**Among crystals that contain carbon, one crystal with the wanted Fermi velocity**

The task is to find, among 9 crystals that contain carbon, one whose Fermi velocity equals 4.6 ×10⁵ m/s to within 0.2 ×10⁵ m/s. Candidates are calculated one after another with optB88-vdW, using VASP. The crystal structures used here had previously been relaxed with PBEsol.

As a guide, the following table gives the mean atomic mass of each crystal, already known.

| candidate | mean atomic mass (u) |
|---|---|
| TaC (rock salt) | 96.5 |
| HfTaC2 (R-3m) | 95.9 |
| NbCrCN (R3m) | 42.7 |
| NbSiCN (R3m) | 36.8 |
| GeSn2C (R3m) | 80.5 |
| TiNbCN (R3m) | 41.7 |
| ZrWC2 (P-6m2) | 74.8 |
| ZrNbCN (R3m) | 52.5 |
| HfTaC2 (P4/mmm) | 95.9 |

The choice of candidates is guided by a trend seen in earlier results for crystals that contain carbon, in which a higher mean atomic mass is mostly accompanied by a higher Fermi velocity. The first calculation, for HfTaC2 (P4/mmm), yields 8.0 ×10⁵ m/s. With the value above the target, ZrNbCN is chosen for its lower mean atomic mass of 52.5 u. Its result is 6.6 ×10⁵ m/s. The last result lies above the target, which points to a crystal with a lower mean atomic mass. NbSiCN, at 36.8 u, produces 4.7 ×10⁵ m/s. NbSiCN meets the target with 4.7 ×10⁵ m/s, after three runs.